Using PBEsol in the unnamed code, we calculate the elastic constant C13 of 11 crystals that contain calcium one by one until one reaches 40 GPa within 3 GPa.

Each candidate already has a calculated formation energy, shown in the table.

```
candidate           formation energy (eV/atom)
Ca6SiGeO2 (P4/mmm)                     −1.5868
CaHfN2 (I4_1/amd)                      −1.6015
Ca2Ni2O5 (P4/mmm)                      −1.7731
Ca2TiFeO6 (P4/mmm)                     −2.6193
CaCdSn2P4 (I-4)                        −0.2434
Ca5Br8Cl2 (P4/n)                       −2.2291
Ca2AlAgS4 (I-42m)                      −1.3181
Ca2MgO3 (P-3m1)                        −2.8862
Ca6InAg (P-6m2)                        −0.1408
CaCu2 (I4/mmm)                          0.0356
CaBiAsO6 (P312)                        −1.6092
```

Among crystals that contain calcium, a higher formation energy mostly goes with a lower elastic constant C13, according to earlier results. The search uses this to pick the next candidate.

Our first calculation, on Ca2Ni2O5, returns 83 GPa.

Since the value lies above the target, we choose a higher formation energy and calculate CaCdSn2P4 (−0.2434 eV/atom), which gives 50 GPa.

Too high. The next candidate, CaCu2, has a higher formation energy (0.0356 eV/atom) and yields 39 GPa.

This crystal meets 40 GPa, and the search concludes.